I want the pressure at which Ge (P6_3/mmc) has an elastic constant C11 of 133.10 GPa, to within 2.00 GPa. The runs are PBEsol calculations in VASP 6.6.1. The settings available to me are 0, 1.5, 3 and 6 GPa, and no others.

The first setting I try is 3 GPa. Result: 152.54 GPa. Too high, and the direction is unknown after one run. Second run at 1.5 GPa: 142.78 GPa. The linear estimate from the last two runs is about 0.0 GPa. Nearest setting available: 0 GPa. Result: 133.02 GPa. That is within the tolerance, so I stop here after three runs.

For reference, here are all the runs, in the order I ran them.

```
pressure (GPa)  C11 (GPa)
3                  152.54
1.5                142.78
0                  133.02
```